**A target surface energy among films that contain strontium**

Which of 11 films that contain strontium has a surface energy of 0.887 J/m², within 0.050 J/m²? Calculations with PBEsol in Quantum ESPRESSO, one candidate at a time, can find out. For every candidate, the mean nearest-neighbour distance is known from previous calculations:

```
candidate       crystal structure    film  mean nearest-neighbour distance (Å)
SrSiN2(010)                P2_1/c  10.9 Å                               1.9067
SrCd2As2(0001)              P-3m1  22.0 Å                               2.7739
SrCu2Sb2(100)              P4/nmm   9.1 Å                               2.7045
SrB6(110)                   Pm-3m   8.8 Å                               1.8665
CsSrCl3(110)                 Cmcm  12.4 Å                               2.9138
Sr2CuO4(001)               I4/mmm  12.2 Å                               2.0800
SrSb2O6(10-11)              P-31m  14.0 Å                               2.0407
Rb5Sr2Bi3(100)             I4/mmm   8.8 Å                               3.5572
SrBrF(100)                 P4/nmm  10.5 Å                               2.6490
SrLi4N2(110)             I4_1/amd   4.0 Å                               1.9844
SrMgO2(001)                  Pnma   5.4 Å                               2.0196
```

For films that contain strontium, earlier calculations suggest that the surface energy is mostly lower when the mean nearest-neighbour distance is larger. The choice of candidates follows that trend.

1. A calculation for Sr2CuO4(001) opens the search and yields 0.575 J/m².
2. To bring the value up, a crystal with a smaller mean nearest-neighbour distance is chosen: SrB6(110), at 1.8665 Å. It gives 3.046 J/m².
3. Joining the last two results with a straight line points to a mean nearest-neighbour distance of roughly 2.0530 Å. That makes SrSb2O6(10-11), with 2.0407 Å, the next choice. It returns 0.891 J/m².

This is the crystal the search was looking for, found after three runs.